We looked for the pressure at which BN (wurtzite) has a c-axis phonon-limited electron mobility at 300 K of 3130.43 cm²/(V s), to within 50.00 cm²/(V s), using PBEsol in Quantum ESPRESSO 7.5. Mobilities combine HSE06 bands (VASP) with GGA electron–phonon couplings (Quantum ESPRESSO). The possible settings were 0, 2.5, 5, 7.5 and 10 GPa, and runs were restricted to these.

At 0 GPa, the first calculation gave 2930.77 cm²/(V s). After the first run at the end of the range gave too low a value, the only settings left were on one side of it. We ran 2.5 GPa next. The result was 3104.97 cm²/(V s). This was close enough to 3130.43 cm²/(V s), which ended the search after two runs.